## Solving for pressure: the lattice parameter a of RuSe2 (Pa-3)

At which pressure does the lattice parameter a of RuSe2 (Pa-3) reach 5.8648 Å, within 0.0040 Å? PET-OMAD-S calculations in UPET answer this. Runs are possible at 0, 1.5, 3, 4.5 and 6 GPa, and at no other setting.

The search begins at 0 GPa, which gives 5.9138 Å. The current result is too high. We use the fact that pressure usually shortens the lattice parameters and choose 3 GPa as the next setting. This run gives 5.8752 Å. The linear estimate from the last two runs points to about 3.8 GPa. We run at 4.5 GPa, the closest available setting, and obtain 5.8574 Å. No available setting meets the tolerance. The neighbours 3 GPa and 4.5 GPa bracket the target 5.8648 Å, and 4.5 GPa comes closest with 5.8574 Å. Linear interpolation between them puts the target at about 3.9 GPa.